**Searching among crystals of space group P1 for a given formation energy**

The problem is to find which of 10 crystals of space group P1 has a formation energy of -2.884 eV/atom, within 0.100 eV/atom. The formation energy is calculated with r2SCAN+rVV10 in the unnamed plane-wave code, for one candidate at a time. The table below lists the volume per atom of the candidates, as obtained in earlier calculations.

| candidate | volume per atom (Å³) |
|---|---|
| Zn2HgSe3 | 22.1 |
| ScNb2VB4 | 11.1 |
| W3Te4S2 | 23.7 |
| GaIn5As2P4 | 25.3 |
| W3Te2S4 | 21.0 |
| Zn2HgS3 | 19.3 |
| TaVMoO8 | 13.1 |
| Al2GaSbAsP | 23.7 |
| Zn2HgTe3 | 27.2 |
| Y2TaNbO8 | 11.8 |

Among crystals of space group P1, a larger volume per atom has mostly gone together with a higher formation energy in earlier results. We use this tendency to choose among the candidates. Starting with GaIn5As2P4, we obtain -0.367 eV/atom. As the result is too high, we proceed to Y2TaNbO8, whose volume per atom of 11.8 Å³ is smaller. The calculation gives -3.482 eV/atom. A linear estimate from the last two results places the target near a volume per atom of 14.4 Å³. The closest remaining candidate is TaVMoO8, with 13.1 Å³. It yields -2.510 eV/atom. The closest result of the search was -2.510 eV/atom, obtained for TaVMoO8. It does not complete the exercise, however. The rule applied throughout, combined with the results so far, confines the wanted volume per atom to the interval from 11.8 Å³ to 13.1 Å³, and no untried candidate has a value there. After three runs, the search is ended without a crystal being found.